Which of 15 films that contain tin has a work function of 5.6 eV, within 0.1 eV? We answer this by calculating the work function with PBE in VASP 6.6.1, one candidate after the other. We start from the mean nearest-neighbour distance of the candidates, taken from earlier calculations and collected in the table below.

| candidate | crystal structure | film | mean nearest-neighbour distance (Å) |
|---|---|---|---|
| SnPb2Bi3(100) | – | 9 Å, Pb at the surface | 3.1400 |
| Ni3Cu2Sn2(001) | C2/m | 14.5 Å | 2.4588 |
| AlFe2Sn(110) | – | 8 Å, Sn at the surface | 2.5636 |
| CdPt2Sn(11-20) | P-6m2 | 4.1 Å | 2.6778 |
| Ni2Pd2Si3Sn(010) | – | 11 Å, Sn at the surface | 2.3916 |
| InAuSn(110) | I4mm | 9.3 Å | 2.8588 |
| CuAgAu2Sn2(100) | Immm | 6.1 Å | 2.7320 |
| Ca2Sn(001) | Pnma | 4.8 Å | 3.1195 |
| ZnAg2SnO4(010) | C2/m | 4.8 Å | 2.0089 |
| Sn3N4(0001) | P6_3/m | 5.2 Å | 2.0296 |
| La3Sn(111) | Cu3Au type | 5.8 Å | 3.3238 |
| SnSb(100) | I-4m2 | 6.1 Å | 3.1059 |
| Ni2Pd2Si2GeSn(010) | – | 12 Å, Sn at the surface | 2.4110 |
| LiPd2Sn(110) | Heusler | 9.0 Å | 2.6712 |
| HfNiSn(110) | half-Heusler | 10.8 Å | 2.5894 |

Earlier results for films that contain tin show that those with a larger mean nearest-neighbour distance mostly have a smaller work function. This guides which candidate to try next.

For the first candidate, CuAgAu2Sn2(100), the calculation gives 4.3 eV.

Too low, so we choose a smaller mean nearest-neighbour distance. The next candidate is Sn3N4(0001) (2.0296 Å), which gives 5.7 eV.

Since this matches 5.6 eV within the tolerance, the search ends with this crystal.